Adjusting biaxial strain in the (0001) plane to set the density of Si7Sn3 (R3m)

Calculations with PET-OMAD-S in UPET 0.3.1 were used to find the biaxial strain in the (0001) plane that brings the density of Si7Sn3 (R3m) to 3.939 g/cm³ within 0.008 g/cm³. Within this data set, the setting takes the values -3, -2, -1 and 0 % only.

The initial calculation at -1 % yields 3.883 g/cm³. It is known that stretching a crystal usually lowers its density. As the value so far is too low, the next run used -2 % and yielded 3.938 g/cm³. With this result inside the tolerance, the search is complete. It required two runs.